Finding the biaxial strain in the (001) plane at which CaMg2CdSe4 (Cm) reaches a set minimum direct gap

Sought is the biaxial strain in the (001) plane that brings the minimum direct gap of CaMg2CdSe4 (Cm) to 1.804 eV, to within 0.010 eV, as calculated with PBE+D3 in GPAW 26.7.0. All structures come from an earlier relaxation with r2SCAN, a different method. Results can be obtained for 0, +1, +2 and +3 %, and for no other settings.

At +1 %, the first run gives 1.888 eV. That is too high, and one run alone does not show which way to go, so a second run is made at 0 %. It gives 1.954 eV. A straight line through the last two runs reaches the target at about +2.3 %. The nearest available setting is +2 %, which gives 1.810 eV. That result is close enough to the target of 1.804 eV, and the search stops after three runs.